We determine the biaxial strain in the (0001) plane for which the mean nearest-neighbour distance of AlIn3P4 (R3m) comes to 2.452 Å, within 0.002 Å, by a sequence of calculations with PET-OMAD-S in UPET. At settings other than -2, -1, 0, +1 and +2 %, no runs could be done.

The calculation at 0 % serves as a starting point and gives 2.473 Å.

The current result is too high, and stretching a crystal usually moves its atoms apart. This fixes the side on which the next setting is chosen. At −2 % the calculation gives 2.453 Å.

The deviation from the target is now within the tolerance, and the search is concluded.